We look for the biaxial strain in the (110) plane at which SiC (zinc blende) has a minimum direct gap of 4.179 eV. A deviation of up to 0.010 eV is accepted. The calculations use PBEsol in FLEUR MaX-R8.1. Calculations are available only at -2.25, -1.5, -0.75 and 0 %.

The search starts at 0 %. The result is 4.455 eV.

With the starting setting at the edge of what is available and its result above the target, the search can only proceed in one direction. It moves to -0.75 %, where the calculation returns 4.379 eV.

The last two runs define a straight line. That line meets the target at about -2.72 %. The next run is at the nearest available setting, -2.25 %, and gives 4.173 eV.

The result falls inside the tolerance. The search is complete.